### Search over biaxial strain in the (110) plane for a target strain normal to the plane of GaP (zinc blende)

The question addressed is at which biaxial strain in the (110) plane the strain normal to the plane of GaP (zinc blende) reaches 1.198 %, within 0.100 %. This is answered by PBEsol calculations in VASP. Only the settings -2, -1, +1 and +2 % are available for the runs.

A first run was made at +2 %, giving -0.992 %.

Because a crystal that is stretched in a plane usually gets thinner across it, a value that is too low indicates on which side the next setting should lie. The run is therefore made with -1 %. It gives 0.573 %.

A linear estimate from the last two runs places the target near -2.2 %. The closest available setting is -2 %, where 1.198 % was obtained.

As the target is reached within the tolerance, the search is stopped. Three runs were made in all.